**Screening crystals that contain thallium for a target band gap**

In this exercise we look among 10 crystals that contain thallium for one with a band gap of 0.7 eV, within 0.1 eV. The band gap is calculated for one candidate at a time with PBE in SIESTA 5.4.2. The following table shows the formation energy for each candidate, as obtained in earlier calculations.

```
candidate   structure  formation energy (eV/atom)
TlO4F           F-43m                       0.968
TlAgTe           Pnma                      −0.211
TlCuC2O6          R-3                      −1.012
Al2Tl       CdI2 type                       0.275
Sr2Tl2PN         Pmmm                      −0.193
Tl9Sb2AsS9       P3m1                      −0.377
Tl2PdCl4       P4/mmm                      −1.060
Tl3Br2Cl        P-6m2                      −1.048
NbTl6AsSe8      P-43m                      −0.469
AlTl3           P-6m2                       0.153
```

Since earlier results for crystals that contain thallium show that those with a higher formation energy mostly have a smaller band gap, we let the formation energy guide our choice. We begin the search with TlO4F, obtaining a band gap of 0.0 eV. That falls short of the target, so we move to Al2Tl, which has a lower formation energy of 0.275 eV/atom. The calculation gives 0.0 eV. The result lies below the target. Following the rule of thumb, we pick a crystal whose formation energy is lower, namely Tl9Sb2AsS9 (−0.377 eV/atom), and obtain 1.5 eV. A straight line through the last two results puts the target at a formation energy of about −0.029 eV/atom. Of the candidates left, Sr2Tl2PN is closest, at −0.193 eV/atom. It gives 0.0 eV. From the last two results, a linear estimate gives a formation energy of roughly −0.279 eV/atom. Among the candidates left, TlAgTe is nearest with −0.211 eV/atom. The result is 0.7 eV. This matches the target of 0.7 eV, so the search stops after five runs.